Finding the strain along the line at right angles to a shortest lattice vector under uniaxial stress that gives ScSb3Te4Se2 (single layer) a chosen minimum direct gap

At which strain along the line at right angles to a shortest lattice vector under uniaxial stress does the minimum direct gap of ScSb3Te4Se2 (single layer) reach 0.896 eV, within 0.008 eV? Calculations with PBE in GPAW 26.7.0 answer this. Calculations are available only at 0, +1.2, +2.4 and +4.8 %.

The search starts at +4.8 %. This gives 0.822 eV.
A result that is too low at an extreme setting leaves settings on one side only. The search therefore continued with +1.2 %. This run gave 0.937 eV.
By a linear estimate, the target lies at about +2.5 %. The run is made at +2.4 %, the nearest possible setting. It yields 0.891 eV.
The value is within the tolerance of the target, so the search stopped.

The following table summarizes the runs. Their order is the order in which they were made.

```
strain (%)  minimum direct gap (eV)
4.8                           0.822
1.2                           0.937
2.4                           0.891
```